# Screening crystals of space group Amm2 for a given minimum direct gap

We look for a minimum direct gap of 4.114 eV, within 0.100 eV, among 8 crystals of space group Amm2. Each candidate is calculated in turn with r2SCAN in VASP. The table below collects the formation energy for every candidate, as found in earlier calculations.

| candidate | formation energy (eV/atom) |
|---|---|
| Ca8Bi3AsO2 | -1.7890 |
| ZrSi3C4 | -0.1185 |
| KHf2AsO6 | -2.8429 |
| KYTi2O6 | -3.3319 |
| Ga4SbP3 | -0.3755 |
| Li8GeSnO8 | -2.1307 |
| In4As3P | -0.3828 |
| Si7Ge | 0.0048 |

The choice is guided by a trend seen earlier for crystals of space group Amm2. Those with a higher formation energy mostly show a smaller minimum direct gap.

For ZrSi3C4, the first candidate, the result is 1.970 eV. Too low, so a lower formation energy is wanted next. Ca8Bi3AsO2, with -1.7890 eV/atom, gives 1.601 eV. For Ca8Bi3AsO2 the value went the wrong way. This shows that formation energy is only a rough guide, and the search continues. Since the value lies below the target, we take KHf2AsO6, whose formation energy is lower at -2.8429 eV/atom. Its result is 4.175 eV. That matches the target 4.114 eV within the tolerance, and the search ends after three runs.